Locating the pressure at which Al3InN4 (Pm-3m) attains a prescribed lattice parameter a

This section follows a search for the pressure that gives Al3InN4 (Pm-3m) a lattice parameter a of 4.191 Å, within 0.002 Å, the lattice parameter a being calculated with LDA in VASP 6.6.1. The search is confined to the settings 0, 3, 6 and 9 GPa, since these are the only ones at which a run can be made.

We begin at 0 GPa, where the calculation gives 4.224 Å. It is known that pressure usually shortens the lattice parameters. With the current value too high, this fixes the side on which the search must continue, and the run with 3 GPa returned 4.207 Å. Taking the last two results as lying on a straight line gives an estimate of about 5.8 GPa for the target. The closest setting available is 6 GPa, where the calculation gives 4.191 Å. With this value inside the tolerance, the search comes to an end.